## Strain along [11-20] under uniaxial stress as a means of setting the density of Ba2Zr2Ti3O12 (R-3)

At what strain along [11-20] under uniaxial stress does the density of Ba2Zr2Ti3O12 (R-3) reach 5.347 g/cm³, within 0.004 g/cm³? We answer this with SevenNet-l3i5+D3(BJ) calculations in SevenNet. Runs are limited to 0, +1.5, +3 and +4.5 %, and no intermediate settings are available.

We begin at 0 %, which gives 5.397 g/cm³.

Physically, stretching a crystal usually lowers its density. As the value so far is too high, the next run was made with +1.5 %, which yields 5.372 g/cm³.

A straight line through the last two runs reaches the target at about +3.0 %. The nearest available setting is +3 %, which gives 5.345 g/cm³.

This agrees with the target of 5.347 g/cm³ within the tolerance, and the search ends after three runs.